## Searching films that contain sulfur for a given ionisation energy

Which of these 9 films that contain sulfur has an ionisation energy of 4.99 eV, within 0.04 eV? We'll check them one by one, using PBEsol in GPAW. We already know the band gap of each candidate from earlier calculations. Here they are.

| candidate | crystal structure | film | band gap (eV) |
|---|---|---|---|
| ZnCdSeS(11-20) | P3m1 | 8.0 Å | 1.9 |
| Pb2TeS(010) | – | 8 Å, S at the surface | 0.5 |
| Zn2BeSeS2(010) | Imm2 | 11.1 Å | 2.6 |
| Na4ZnCdS4(001) | I222 | 21.8 Å | 2.1 |
| Li2ScBiS4(010) | C2/m | 5.7 Å | 0.7 |
| KMnCuS2(100) | I-4m2 | 3.9 Å | 0.1 |
| Zn2Cd3S5(010) | Cm | 4.0 Å | 2.3 |
| Bi3SbTe3S3(010) | Cm | 4.2 Å | 1.6 |
| In2CuPS2(100) | I-4m2 | 4.0 Å | 0.8 |

Earlier results on films that contain sulfur tell us something. Band gaps and ionisation energies mostly rise together there. A larger band gap points to a higher ionisation energy. That guides the search.

We start with Pb2TeS(010). Its ionisation energy comes out at 4.80 eV.

Below target. Next is Li2ScBiS4(010), whose band gap is larger, at 0.7 eV. We get 4.97 eV.

That is close enough to 4.99 eV. We are done after two runs.